Among 8 crystals of three elements I want to find one with a minimum direct gap of 5.7 eV, within 0.2 eV. The minimum direct gap is computed with G0W0@PBE in VASP 6.6.1 for one candidate after another. I should add that the structures themselves were relaxed earlier with PBE, not with the method used for these values.

What I have to start with is the mean atomic mass of each candidate, listed below.

<table>
<tr><th>candidate</th><th>structure</th><th>mean atomic mass (u)</th></tr>
<tr><td>Al4As3P</td><td>R3m</td><td>45.5</td></tr>
<tr><td>Hf3TiS8</td><td>P-4m2</td><td>70.0</td></tr>
<tr><td>ScGa3O6</td><td>R3</td><td>35.0</td></tr>
<tr><td>Ga3AlAs4</td><td>P-43m</td><td>67.0</td></tr>
<tr><td>YAlO3</td><td>I4/mcm</td><td>32.8</td></tr>
<tr><td>BNO2</td><td>Pmm2</td><td>14.2</td></tr>
<tr><td>NaBiO2</td><td>P4mm</td><td>66.0</td></tr>
<tr><td>LiIO3</td><td>P6_3</td><td>36.4</td></tr>
</table>

Earlier results for crystals of three elements show that those with a higher mean atomic mass mostly have a smaller minimum direct gap. I use this to guide my choice.

To begin, I calculate NaBiO2 and obtain a minimum direct gap of 2.3 eV. The result is too low. The next candidate should have a lower mean atomic mass, so I take YAlO3, with 32.8 u, and obtain 5.5 eV. This is close enough to the target of 5.7 eV, so I stop here with this crystal after two runs.